## A target effective electron mass among crystals that contain germanium

Goal: among 12 crystals that contain germanium, find one whose effective electron mass is 0.11 mₑ within 0.02 mₑ. Method: LAK calculations in VASP, one candidate after another. The crystal structures were relaxed beforehand with a different method, PBEsol.

The following table gives the minimum direct gap of the candidates, taken from earlier calculations.

| candidate | structure | minimum direct gap (eV) |
|---|---|---|
| Ca2GeO4 | P6_3mc | 3.4 |
| Ti5Pt5Si2Ge3 | R3m | 1.6 |
| Ge3SnO8 | Immm | 2.2 |
| SiGePb2O8 | P-4m2 | 1.2 |
| Si3GeO8 | C2 | 5.4 |
| HfGeO4 | P-6m2 | 4.7 |
| Ge2OF5 | C2/m | 4.6 |
| Hf2SiGeO8 | I-4 | 5.6 |
| Tl2Ge2I3Br3 | Cm | 0.5 |
| Ge2SiN4 | Pm | 3.8 |
| SiGe | R-3m | 1.2 |
| Rb2Ge2I3Br3 | Cm | 0.5 |

The choice is guided by earlier results for crystals that contain germanium. In these, the crystals with a larger minimum direct gap mostly also have a larger effective electron mass.

The first calculation is for HfGeO4 and gives 0.65 mₑ.

This is too high, so the next candidate should have a smaller minimum direct gap. We take Ge3SnO8, whose minimum direct gap is 2.2 eV. It gives 0.25 mₑ.

The result is above the target. The next choice is a crystal with a smaller minimum direct gap: Ti5Pt5Si2Ge3, at 1.6 eV. It gives 0.57 mₑ.

The result for Ti5Pt5Si2Ge3 moved away from the target, against the rule of thumb. So the minimum direct gap does not decide everything. The search continues. To lower the result, we choose a smaller minimum direct gap. The candidate Tl2Ge2I3Br3 (0.5 eV) gives 0.10 mₑ.

This result is within the tolerance, so this is the crystal being sought.